Which of 10 crystals of space group P-6m2 has a minimum direct gap of 0.508 eV, within 0.060 eV? To find out, the minimum direct gap is calculated with rSCAN in GPAW for one candidate at a time. The geometries entering these calculations come from an earlier relaxation with rev-vdW-DF2.

The mean atomic mass of each candidate is already known and is listed in the table below.

| candidate | mean atomic mass (u) |
|---|---|
| In2PI | 96.9 |
| In2PCl | 74.0 |
| W3MoTe8 | 139.0 |
| WMoS4 | 68.0 |
| AlN | 20.5 |
| GaN | 41.9 |
| GeSiC2 | 31.2 |
| WMoTe4 | 131.7 |
| BN | 12.4 |
| WMoSe4 | 99.3 |

To guide the choice, we rely on earlier results for crystals of space group P-6m2: in these, a higher mean atomic mass is mostly found together with a smaller minimum direct gap.

For AlN, the first candidate, the calculation yields 2.301 eV.

To bring the value down, the next candidate is In2PCl, with a higher mean atomic mass, namely 74.0 u. Its result is 0.727 eV.

The result lies above the target, and we therefore turn to a crystal with a higher mean atomic mass: In2PI, whose mean atomic mass is 96.9 u. It gives 0.516 eV.

The result agrees with the target within the tolerance, so the search ends with this crystal.